Going through films that contain lithium to match an ionisation energy

Here we have 9 films that contain lithium, and we want the one whose ionisation energy is 5.850 eV, give or take 0.080 eV. The ionisation energy of each candidate gets calculated with PBE+D3 in CP2K, one after the other. Just so it's clear where the structures come from, they had been relaxed with PBE beforehand, not with the method used for these values. Here is the band gap for every candidate, taken from earlier calculations:

```
candidate         crystal structure    film  band gap (eV)
LiCuO(110)                   I4/mmm  12.0 Å           1.52
Li2O(111)              antifluorite  16.0 Å           3.34
Na3Li3Sb2(11-20)               P3m1   5.1 Å           0.47
Cs2LiCl3(110)                  Cmcm   8.4 Å           4.31
CsLiBr2(100)                 P4/nmm   7.8 Å           4.01
Li3P(11-20)                P6_3/mmc   8.5 Å           1.01
NaLiAl2S4(11-20)               P3m1   9.6 Å           2.23
Li4SiGeS6(010)                   Cm  17.7 Å           2.36
LiMgH3(11-20)                   R3c   7.4 Å           3.09
```

Earlier results for films that contain lithium show that those with a larger band gap mostly have a higher ionisation energy, so we use that to choose.

The search opens with LiMgH3(11-20), with an ionisation energy of 5.548 eV. This undershoots. The search turns to CsLiBr2(100), whose band gap is larger at 4.01 eV. The result is 5.847 eV. Here we have it: this crystal is the one we wanted.